# Picking one of the crystals that contain lithium by its density

Which of 12 crystals that contain lithium has a density of 3.490 g/cm³, within 0.200 g/cm³? We calculate the density with PBEsol in Quantum ESPRESSO 7.5, one candidate at a time. The mean atomic mass is already known for every candidate. Here it is:

```
candidate,mean atomic mass (u)
Li5BrCl4 (Immm),26
LiAg7O4 (C2/m),69
LiMnF3 (P2_13),24
LiTaNCl (P-6m2),59
LiFeNi3AgO8 (R3m),34
LiAlPI (P6_3mc),48
Cs2LiIrC6N6 (Fm-3m),39
Li2PdSb (F-43m),61
Li2GaPTe (P4/mmm),48
KLiBi2O6 (R3),56
LiTlGeF6 (F-43m),44
NaLi3F4 (Pm-3m),15
```

Earlier results give us a rule of thumb for crystals that contain lithium. When the mean atomic mass is higher, the density is mostly higher too. This guides which candidate we try. Our first calculation is for Li2PdSb. It gives 6.449 g/cm³. This is too high, so we go to a crystal with a lower mean atomic mass. That is LiFeNi3AgO8, with 34 u. Its result is 5.689 g/cm³. We are above the target. So we look for a lower mean atomic mass. NaLi3F4, at 15 u, gives 2.623 g/cm³. The linear estimate from the last two results is a mean atomic mass of about 20 u. LiMnF3, at 24 u, is the nearest one left. Its result is 3.489 g/cm³. So the search ends here, after four runs. This is the crystal we wanted.